At which pressure does the volume per atom of ZnCu (CsCl type) reach 11.88 Å³, within 0.04 Å³? Calculations with PET-OMAD-S in UPET answer the question. Calculations are available only at 0, 2.5, 5 and 10 GPa.

The calculation at 0 GPa, the first in the series, gives 12.31 Å³. So far the value is too high. It is known that pressure lowers the volume per atom, and this points to 2.5 GPa as the next setting. The calculation there gives 12.07 Å³.

A linear estimate from the two latest runs gives about 4.5 GPa. Running at 5 GPa, the closest available setting, yields 11.86 Å³. That is close enough to the target of 11.88 Å³, and the search stops here.